The aim is to find the biaxial strain in the (100) plane that brings the minimum direct gap of SiO2 (Ima2) to 5.78 eV, within 0.02 eV. This is done by a sequence of calculations with LDA in VASP 6.6.1. The settings open to calculation are restricted to -0.8, 0, +0.8 and +1.6 %.

A value of 5.88 eV results from the first run, at 0 %.

This value is too high. Since a single run does not show in which direction to proceed, a second run is made at +1.6 %. It gives 5.72 eV.

A linear estimate from the last two runs places the target at about +1.00 %. The run is therefore made at +0.8 %, the nearest available setting, and yields 5.83 eV.

The search ends without a setting that satisfies the tolerance. The target of 5.78 eV is enclosed by the results for +0.8 % and +1.6 %, two neighbouring settings, and the smaller deviation is found at +0.8 %, where the value is 5.83 eV. Linear interpolation places the target at about +1.16 %.